Search among crystals that contain palladium for a given Fermi velocity

Among 14 crystals that contain palladium, one is sought whose Fermi velocity lies within 0.100 ×10⁵ m/s of 2.038 ×10⁵ m/s. The Fermi velocity is obtained candidate by candidate from WC calculations in Quantum ESPRESSO. Before these calculations, the structures were relaxed with PBEsol. The candidates and their known mean atomic masses are listed here.

```
candidate	mean atomic mass (u)
MnFeCoPd (P4mm)	69.03
MnCoNiPd (P4mm)	69.75
Pd3Pt (R-3m)	128.59
Co2NiPd (P4/mmm)	70.74
Ni2PdPt (C2/m)	104.72
MnCoPdPt (P4mm)	103.84
FePd (P4/mmm)	81.13
FeNiPd2 (P2/m)	81.84
Fe2PdPt (Cmmm)	103.30
NiAuPdSn (P3m1)	120.20
PdPtSi (I-4m2)	109.86
Co2PdPt (C2/m)	104.84
Ni3Pd (Cmmm)	70.62
FeCoPd2 (Pmmm)	81.90
```

For crystals that contain palladium, earlier calculations indicate that the Fermi velocity is mostly higher where the mean atomic mass is higher. The selection of candidates follows this trend. Starting with FeNiPd2, one obtains 3.038 ×10⁵ m/s. The result exceeds the target. The next candidate is therefore MnFeCoPd, whose mean atomic mass is lower at 69.03 u, and it yields 1.972 ×10⁵ m/s. The result falls within the tolerance of the target, so this is the crystal being sought.